Matching a wanted mean nearest-neighbour distance within crystals of space group P-43m

The goal is a mean nearest-neighbour distance of 2.394 Å, within 0.020 Å, found among 10 crystals of space group P-43m. The mean nearest-neighbour distance of each candidate is calculated in turn with PBE in VASP. The candidates and their known mean atomic mass are as follows.

| candidate | mean atomic mass (u) |
|---|---|
| LiAg3Cl4 | 59.0 |
| AlGa3P4 | 45.0 |
| NbCu3Se4 | 74.9 |
| BaNaIn3P4 | 69.9 |
| V3MnFe4Co4Si4 | 48.7 |
| Y3AlN4 | 43.7 |
| Ga4Sb3As | 89.9 |
| Si5C3 | 22.1 |
| VCo4Mo3Si4 | 57.2 |
| Mg4HfN4 | 36.9 |

For crystals of space group P-43m, the mean atomic mass and the mean nearest-neighbour distance have mostly risen together in earlier results. So we pick candidates with that in mind.

1. We start with BaNaIn3P4 and get 2.695 Å.
2. That is above the target. A crystal with a lower mean atomic mass should help, so AlGa3P4 (45.0 u) is next, giving 2.381 Å.

This crystal meets the target, and we stop.